Finding the biaxial strain in the (100) plane that gives NbAs (I4_1md) the strain normal to the plane we want

We now use Quantum ESPRESSO and PBEsol to find out at what biaxial strain in the (100) plane the strain normal to the plane of NbAs (I4_1md) comes to 3.184 %, allowing a tolerance of 0.300 %. You cannot pick any setting you like, though. A run can be carried out at -3, -1.5, +1.5 and +3 % only.

At +3 %, the first run comes out at -2.738 %. At the moment the value is too low. It helps to recall that a crystal that is stretched in a plane usually gets thinner across it. Following this, we choose +1.5 %, and the result is -1.390 %. A straight line through the last two runs reaches the target at about -3.6 %. The nearest setting available is -3 %, which gives 3.081 %. That falls within the tolerance, and the search is complete.